Which of the films that contain phosphorus has the ionisation energy we want

I looked for a crystal with an ionisation energy of 6.30 eV, within 0.06 eV, among 14 films that contain phosphorus, working through them one at a time with PBE0@PBE in GPAW. The crystal structures themselves had been relaxed beforehand with PBE. The table below lists the band gap of each candidate, taken from earlier calculations.

| candidate | crystal structure | film | band gap (eV) |
|---|---|---|---|
| Al2GaAsP2(010) | Imm2 | 3.9 Å | 3.321 |
| Ga3SbAsP(010) | Cm | 4.1 Å | 2.849 |
| Al2GaP3(010) | Imm2 | 5.8 Å | 1.878 |
| InP(110) | zinc blende | 10.5 Å | 2.279 |
| Ga2AsP(11-20) | R3m | 6.0 Å | 1.667 |
| Mg2PBr(11-20) | R3m | 12.7 Å | 2.394 |
| BaMg2P2(11-20) | P-3m1 | 11.0 Å | 2.568 |
| Al6Ga4As5P5(100) | – | 8 Å, P at the surface | 2.565 |
| Ga5Sb3P2(110) | – | 11 Å, P at the surface | 1.300 |
| Ga5AsP4(010) | Cm | 3.9 Å | 3.246 |
| Al3PN2(110) | Cmc2_1 | 5.0 Å | 3.528 |
| AlPO4(001) | P2_1 | 4.5 Å | 8.155 |
| Al2GaB3P3N3(10-10) | P31m | 14.3 Å | 2.800 |
| RuP4(010) | P-1 | 13.2 Å | 1.419 |

Since earlier results for films that contain phosphorus show that a larger band gap mostly comes with a higher ionisation energy, I let this guide the choice. My first choice was Ga3SbAsP(010), and its ionisation energy turned out to be 5.93 eV. The value fell short, so I went on to Al2GaAsP2(010), whose band gap of 3.321 eV is larger. It came out at 6.41 eV. A straight line through the last two results puts the target at a band gap of about 3.213 eV. Of the crystals left, Ga5AsP4(010) comes nearest, at 3.246 eV, and it gave 6.31 eV. That matches 6.30 eV, so this crystal is the one the search was after.